Which strain along [001] under uniaxial stress gives MgO (rock salt) a volume per atom of 9.34 Å³, within 0.01 Å³? Runs with PET-MAD-S 1.6 in UPET 0.3.1 settle it. Runs can be done only at -1, 0, +1 and +2 %.

We start at 0 % and obtain 9.28 Å³.
The current result is too low. Because stretching a crystal usually gives it more volume, the step goes to +2 %. It gives 9.38 Å³.
The linear estimate from the last two runs is about +1.2 %, so the next run is at +1 %, the closest available setting: 9.33 Å³.
That meets the target 9.34 Å³ within the tolerance. Search complete after three runs.